The pressure required for a target minimum direct gap of KScSn2O6 (P4/mmm)

The task is to find the pressure at which KScSn2O6 (P4/mmm) has a minimum direct gap of 2.26 eV, within 0.05 eV, using PBEsol in SIESTA. Calculations are available only at the following settings: 0, 4, 8 and 12 GPa.

The search begins at 0 GPa, with a result of 2.16 eV. Because the first setting lay at the limit of the range and the value came out too low, only one side is left to search. The run at 4 GPa gives 2.42 eV. The search ends without a setting that meets the target. The settings 0 GPa and 4 GPa are adjacent, and their results enclose 2.26 eV, yet both lie outside the tolerance. Of the two, 0 GPa comes closest with 2.16 eV. Interpolating linearly gives about 1.5 GPa.